**Searching crystals of two elements for a crystal with the elastic constant C44 I need**

The aim is to find, among 9 crystals of two elements, a crystal whose elastic constant C44 is 104.11 GPa to within 5.00 GPa. Each candidate is calculated in turn with MS2 using VASP.

Here are the values of volume per atom for the candidates, all from earlier calculations:

| candidate | structure | volume per atom (Å³) |
|---|---|---|
| ScAl | CsCl type | 18.83 |
| RbI | CsCl type | 43.55 |
| KI | CsCl type | 39.49 |
| AlRh | CsCl type | 13.14 |
| PbSe | rock salt | 28.89 |
| HfC | rock salt | 12.27 |
| InSb | rock salt | 27.27 |
| InAs | zinc blende | 28.37 |
| AlNi | CsCl type | 11.68 |

In earlier results for crystals of two elements, those with a larger volume per atom have mostly had a lower elastic constant C44, and this guides the choice here.

The search begins with AlNi, for which the elastic constant C44 is 136.54 GPa. The result is too high, so a crystal whose volume per atom is larger comes next. That is ScAl (18.83 Å³), which gives 104.34 GPa. Since this meets the target value 104.11 GPa, the search is finished.